The pressure at which KLiTe (P4/nmm) has a basal-plane lattice thermal conductivity at 300 K of 4.2 W/(m K) (tolerance 0.2 W/(m K)) is determined from a series of PET-OMat-S calculations with UPET 0.3.1. Calculations are available only at 0, 1, 2 and 4 GPa.

Starting at 0 GPa, the value obtained is 2.2 W/(m K). Run 1 was placed at a boundary setting and returned a value below the target. All remaining candidates lie on one side of it. The next run, at 1 GPa, returned 3.2 W/(m K).

A straight line through the last two results puts the target near 2.0 GPa. At 2 GPa, the nearest setting available, the value is 4.2 W/(m K). This satisfies the tolerance for the target value 4.2 W/(m K), and the search ends after three runs.